Question: what biaxial strain in the (001) plane gives TiRu (CsCl type) a mean nearest-neighbour distance of 2.657 Å, within 0.001 Å? The runs below use PBE as implemented in VASP. Available settings: -2.4, -1.6, -0.8 and 0 %. Calculations at other settings are not possible.

At 0 %, the result is 2.667 Å. The value so far is too high. Since stretching a crystal usually moves its atoms apart, I moved to -1.6 %, which gives 2.647 Å. From a straight line through the last two points, the target lies at roughly -0.80 %. I use -0.8 % and get 2.657 Å. This meets the target within the tolerance, which ends the search after three runs.

I summarise all of these runs in the following table, in the order made.

| strain (%) | mean nearest-neighbour distance (Å) |
|---|---|
| 0 | 2.667 |
| -1.6 | 2.647 |
| -0.8 | 2.657 |